The task is to find the strain along [100] under uniaxial stress at which TaWMo2N2 (P2_1/m) has a transverse strain of 0.936 %, within 0.100 %. The runs use PBEsol in VASP. Runs can be made only at -3, -1.5, +1.5 and +3 %. Settings in between cannot be run.

First run: +3 %, giving −0.917 %. Because a crystal that is stretched in one direction usually shrinks across it and the current value is too low, the next setting to try is −1.5 %. This yields 0.498 %. From the last two runs, a straight line puts the target at about −2.9 %. At −3 % the value is 1.004 %. The result is close enough to the target 0.936 %. No further run is needed.

All runs are collected below. They appear in the order in which they were made.

| strain (%) | transverse strain (%) |
|---|---|
| 3 | −0.917 |
| −1.5 | 0.498 |
| −3 | 1.004 |